# Target density of CsNbWO6 (Imma): search over the biaxial strain in the (100) plane

At which biaxial strain in the (100) plane does CsNbWO6 (Imma) reach a density of 5.858 g/cm³, within 0.020 g/cm³? This is answered with PBEsol calculations in the unnamed plane-wave code. Only the settings 0, +1.5, +3 and +4.5 % are available for calculation.

A first calculation at 0 % gives 5.990 g/cm³. The search has so far given a value that is too high. We used the fact that stretching a crystal usually lowers its density to choose the next setting. That setting is +3 %. The result is 5.717 g/cm³. The last two runs, joined by a straight line, point to about +1.5 %. The closest available setting, +1.5 %, gives 5.853 g/cm³. This result matches the target of 5.858 g/cm³ within the tolerance. The search ends here, after three runs.